Tuning the density of TaNbC2 (R-3m): a search over biaxial strain in the (0001) plane

This entry records a search for the biaxial strain in the (0001) plane that brings the density of TaNbC2 (R-3m) to 10.813 g/cm³, with a tolerance of 0.020 g/cm³. Each run uses PBE in VASP 6.6.1. Runs can be carried out at 0, +1.2, +2.4 and +3.6 %, and nowhere in between.

The first run, at +2.4 %, gives 10.662 g/cm³. At this stage the result is too low. It is known that stretching a crystal usually lowers its density, so the search moved to +1.2 %, which gave 10.824 g/cm³.

This meets the target within the tolerance, so the search is complete after two runs. An interpolation between the runs puts the point of exactly 10.813 g/cm³ at roughly +1.28 %.